Goal: find the strain along [001] under uniaxial stress that brings the band gap of LuF3 (ReO3 type) to 6.62 eV within 0.01 eV, using WC calculations in SIESTA. For this check, calculations are possible at -1.2, 0, +1.2 and +2.4 % only, and I cannot add intermediate settings.

Starting point: +2.4 %, with a result of 6.73 eV.

The first run was at the end of the setting range, and its value was too high. With only one direction left, I moved to +1.2 %, which gave 6.71 eV.

Since the change went the right way but fell short, the next setting is 0 %, further along. Result: 6.69 eV.

That step went the right way but not far enough, so I moved on to -1.2 %. It gives 6.63 eV.

This value is acceptable, and I stopped the search.